Setting the band gap of Al2InN3 (Cc) by varying the biaxial strain in the (010) plane

The question is which biaxial strain in the (010) plane gives Al2InN3 (Cc) a band gap of 1.98 eV, with a tolerance of 0.01 eV. LDA calculations in Quantum ESPRESSO 7.5 settle it. Geometries come from a prior relaxation with PBEsol. Only the settings -1.5, -0.75, 0, +0.75 and +1.5 % are available for calculation, and no values in between can be run.

Starting at -0.75 %, the result is 2.08 eV. Since the result is too high and a single run says nothing about direction, +0.75 % is tried next. The result is 2.02 eV. A straight line through the last two runs reaches the target at about +1.75 %. The nearest available setting, +1.5 %, gives 1.98 eV. Since the result is within the tolerance, the search ends.